**Finding the pressure at which H12C20S (P-1) attains a target density**

The question here is at which pressure the density of H12C20S (P-1) reaches 1.627 g/cm³, within 0.010 g/cm³. I answered it with rVV10 calculations in the unnamed plane-wave code. I could run the calculations only at the following settings: 0, 1, 2 and 3 GPa.

My first calculation was made at 0 GPa and gave 1.417 g/cm³.
The last result was too low, and because pressure raises the density, the following run used 2 GPa. It returned 1.567 g/cm³.
According to a linear estimate, the target lies at about 2.8 GPa. The run at 3 GPa, as close to this as the settings allow, gave 1.620 g/cm³.
With this value inside the tolerance, I ended the search, having made three runs.

I list the runs here in the order in which they were performed.

\begin{tabular}{lr}
\hline
pressure (GPa) & density (g/cm³) \\
\hline
0 & 1.417 \\
2 & 1.567 \\
3 & 1.620 \\
\hline
\end{tabular}